Adjusting the pressure to reach a set minimum direct gap in AlBPN (P-6m2)

The aim was to find the pressure for which AlBPN (P-6m2) has a minimum direct gap of 0.571 eV, to a tolerance of 0.010 eV. Calculations were carried out with PBEsol+D3(BJ) in GPAW 26.7.0. Runs are available at 0, 1, 2 and 4 GPa and at no other settings.

The first calculation, at 2 GPa, gave 0.601 eV. As this exceeds the target and the direction of change was not yet known, we performed a further calculation at 0 GPa, which yielded 0.680 eV. Since the change was in the wrong direction, the next run was placed on the other side, at 4 GPa, which yielded 0.533 eV. No setting met the tolerance. The target of 0.571 eV lies between the results for 2 GPa and 4 GPa, which are neighbouring settings, but neither result is close enough. The nearer of the two is 2 GPa, with 0.601 eV, and linear interpolation between them places the target at about 2.9 GPa.